Worked exercise: using SevenNet-0 in SevenNet, determine the pressure for which the lattice parameter a of Ti2AlC (P6_3/mmc) equals 3.064 Å to within 0.004 Å. The settings at which a run can be made are 0, 5, 10 and 15 GPa, and none besides.

We begin at 5 GPa and obtain 3.035 Å. It is known that pressure usually shortens the lattice parameters. With the present result too low, that points us towards 0 GPa, and the calculation there gives 3.066 Å. This is within the tolerance, so the search stops here. By interpolation between the runs made, the value would equal 3.064 Å at roughly 0.32 GPa.